Our target is a density of 10.705 g/cm³ for CrRh3 (Cu3Au type), with a tolerance of 0.020 g/cm³. The setting we vary is the biaxial strain in the (001) plane, and each run uses MACE-MPA-0 in MACE 0.3.16. The available settings are -2, -1, 0, +1 and +2 %. Calculations at any other setting cannot be requested.

At 0 %, the first calculation gives 10.826 g/cm³. So far the result is too high, and stretching a crystal usually lowers its density. The search therefore moves to +2 %, on the side that corrects this, and obtains 10.591 g/cm³. From a straight line through the last two points, the target should lie near +1.0 %. The nearest setting we can use is +1 %, and it gives 10.704 g/cm³. This meets the target within the tolerance, and the search is complete after three runs.

The following table gives each run from the steps above, in the order in which they were made.

```
strain (%)  density (g/cm³)
0                    10.826
2                    10.591
1                    10.704
```